Adjustment of pressure to obtain a given effective electron mass in GeSn3O4 (C2/m)

The aim is to find the pressure for which GeSn3O4 (C2/m) has an effective electron mass of 0.327 mₑ, to within 0.005 mₑ. Calculations with GLLB-SC, carried out in GPAW, serve this purpose. The atomic positions and cell shapes were taken from earlier relaxations carried out with rev-vdW-DF2. For this purpose, computations are limited to the values 0, 1.5, 3, 4.5 and 6 GPa.

The starting point is 3 GPa, which gives 0.354 mₑ.

The result lies above the target. Since one run alone does not show which way to go, a further calculation follows at 1.5 GPa. It yields 0.375 mₑ.

According to a linear estimate from the last two runs, the target lies at about 4.9 GPa. The calculation is carried out at 4.5 GPa, the nearest available setting, and produces 0.329 mₑ.

With this result the target of 0.327 mₑ is met within the tolerance, and the search is complete.